Task: find the strain along [001] under uniaxial stress at which the density of Pb4Se3S (P4/mmm) reaches 8.00 g/cm³, within 0.02 g/cm³. Calculations use r2SCAN in VASP 6.6.1. No settings other than -4.5, -3, -1.5 and 0 % can be run.

At 0 %, the first calculation yields 7.91 g/cm³. Status: the value is too low. It is known that stretching a crystal usually lowers its density. Setting -3 % lies on the side this indicates, and its result is 8.11 g/cm³. A straight line through the last two runs reaches the target at about -1.4 %. The nearest available setting, -1.5 %, gives 8.01 g/cm³. This is within tolerance of the target, and the search ends.